The lattice parameter b of BaSrTi2O6 (Pm) should come to 3.931 Å, within 0.002 Å. Calculations in UPET with PET-MAD-S 1.6 show at which pressure this happens. Runs are possible only at 0, 1.5, 3 and 6 GPa.

We start at 6 GPa and get 3.905 Å. The value so far is too low. Since pressure usually shortens the lattice parameters, the next run uses 3 GPa. It gives 3.923 Å. By a straight line through the two latest runs, the target falls at about 1.7 GPa. The closest setting, 1.5 GPa, yields 3.930 Å. With this result inside the tolerance, the search ends. It takes three runs in all.